# Minimum direct gap search among crystals that contain mercury

The minimum direct gap of 9 crystals that contain mercury is calculated one by one with rVV10 (unnamed code) until one reaches 1.780 eV within 0.080 eV. From earlier calculations, mean nearest-neighbour distance is already available for each candidate:

```
candidate,mean nearest-neighbour distance (Å)
HgH6C2 (P2_1/c),1.21
HgSe (P3_221),2.59
HgH4C3NF2 (P-1),1.44
HgPbSe2 (P3m1),2.78
HgH3CSO3 (C2/c),1.40
HgH14C14N2Cl2O (P-1),1.26
HgH4C3I2N (P-1),1.58
HgI2 (P4_2/nmc),2.88
HgO (Pnma),2.08
```

Previous results for crystals that contain mercury: larger mean nearest-neighbour distance, mostly smaller minimum direct gap. Used to order the candidates. Began with HgH3CSO3, which gives 2.701 eV. Too high, so the search moves to a larger mean nearest-neighbour distance. HgO, with 2.08 Å, gives 1.398 eV. To bring the result up, HgH4C3I2N is calculated next, with a smaller mean nearest-neighbour distance of 1.58 Å. It gives 1.929 eV. Result of the search: none. The target was 1.780 eV, and the results together with the guiding rule narrowed the mean nearest-neighbour distance of the wanted crystal to the range 1.58 Å to 2.08 Å. The untried candidates all lie outside it. Of the three runs made, the one for HgH4C3I2N came nearest, with 1.929 eV.